Which of these 14 films with (100) faces that contain silicon has a work function of 4.11 eV, give or take 0.04 eV? We go through them one by one, computing the work function with PBE in Quantum ESPRESSO.

Each candidate's mean nearest-neighbour distance is already known from earlier calculations, and the table below lists them:

\begin{tabular}{lrrr}
\hline
candidate & crystal structure & film & mean nearest-neighbour distance (Å) \\
\hline
W2MoSi6(100) & C2/m & 11.8 Å & 2.51 \\
Ti2SiGe(100) & C2/m & 4.4 Å & 2.63 \\
NbReSi4(100) & C2/m & 4.0 Å & 2.56 \\
WMoSi4(100) & C2/m & 7.9 Å & 2.55 \\
Ru2SiGe(100) & P2\_1 & 14.4 Å & 2.44 \\
BaSi(100) & Cmcm & 7.6 Å & 2.92 \\
HfNi2Si2(100) & I4/mmm & 3.8 Å & 2.33 \\
LaIr2Si2(100) & I4/mmm & 8.3 Å & 2.51 \\
TiNiSi(100) & Pnma & 6.2 Å & 2.36 \\
Pd2SiGe(100) & Pmn2\_1 & 3.4 Å & 2.32 \\
Hf2SiPb(100) & Pmn2\_1 & 4.0 Å & 2.77 \\
CaCu2Si2(100) & I4/mmm & 6.1 Å & 2.49 \\
LaPd2Si2(100) & I4/mmm & 6.5 Å & 2.58 \\
TaIrSi2(100) & Pmn2\_1 & 6.2 Å & 2.46 \\
\hline
\end{tabular}

Among earlier results for films with (100) faces that contain silicon, those with a larger mean nearest-neighbour distance mostly have a smaller work function, so that is what guides the choice here.

We start with LaIr2Si2(100), and its work function comes out as 4.04 eV. We're below the target, so we pick CaCu2Si2(100), whose mean nearest-neighbour distance of 2.49 Å is smaller. That gives 4.09 eV. So this is the crystal we were looking for.